Task: among 10 crystals that contain yttrium, find one with a formation energy of -1.631 eV/atom (tolerance 0.050 eV/atom). Method: PET-OMat-S, in UPET, one candidate per run. For each candidate, the mean nearest-neighbour distance is already available from earlier calculations:

| candidate | structure | mean nearest-neighbour distance (Å) |
|---|---|---|
| Y4InN5 | Immm | 2.42 |
| YAl2Si2 | P-3m1 | 2.60 |
| YZnIn | Imma | 2.99 |
| CaYAl8 | Cmmm | 2.72 |
| YHf2V | Pmm2 | 3.01 |
| YSc2AlN4 | C2 | 2.17 |
| YSc4InN6 | P4mm | 2.23 |
| Y2ScGaN4 | C2/m | 2.24 |
| LiY3Mg2Pd2 | R-3m | 2.88 |
| Y3Au4 | R-3 | 2.92 |

Among crystals that contain yttrium, a larger mean nearest-neighbour distance has mostly gone with a higher formation energy in earlier results. The choice of candidate follows this trend. The first candidate is YZnIn. Its formation energy: -0.380 eV/atom. Too high. Next candidate, smaller in mean nearest-neighbour distance: Y4InN5 (2.42 Å), with -1.374 eV/atom. Estimate (straight line, last two results): mean nearest-neighbour distance of 2.27 Å. Remaining candidate closest to it: Y2ScGaN4, 2.24 Å. Result: -1.287 eV/atom. Against the rule of thumb, Y2ScGaN4 moved the result away from the target. Mean nearest-neighbour distance alone does not decide, and the search goes on. Since the last result is too high, the next candidate has a smaller mean nearest-neighbour distance: YSc2AlN4, at 2.17 Å, giving -1.601 eV/atom. This meets the target of -1.631 eV/atom, so the search ends with this crystal.